This section searches 14 crystals of three elements for a maximum zone-centre phonon frequency without LO shift of 1048.8 cm⁻¹, with a tolerance of 30.0 cm⁻¹. The calculations use PET-OMAD-S+D3(BJ) in UPET 0.3.1 and proceed candidate by candidate.

The mean nearest-neighbour distance of each candidate has been calculated before. The table that follows reports these results.

```
candidate  structure  mean nearest-neighbour distance (Å)
YScCl6            R3                                2.486
NaLi2Sb      Heusler                                2.849
BaNa2S2        P-3m1                                2.833
HfWO5           I4mm                                1.862
CrTeO6            Pm                                1.734
Zn2PCl          P3m1                                2.309
Li5AgCl6        C2/m                                2.501
Zn4Te3Se        Pmm2                                2.509
In7Sb2As5        R3m                                2.640
W2MoSi6         C222                                2.530
Hf3Si3N8          C2                                1.792
MoTeSe        P6_3mc                                2.572
ZnGeSb2        I-42d                                2.588
WPBr             R3m                                2.472
```

Among crystals of three elements, a larger mean nearest-neighbour distance has in earlier results mostly gone together with a lower maximum zone-centre phonon frequency without LO shift. The search draws on this tendency.

1. The search starts with Zn4Te3Se. The result is 219.6 cm⁻¹.
2. Too low a result points to a crystal with a smaller mean nearest-neighbour distance. The choice is CrTeO6, with 1.734 Å. It yields 1052.8 cm⁻¹.

This meets the target of 1048.8 cm⁻¹ within the tolerance. The crystal sought has been found after two runs.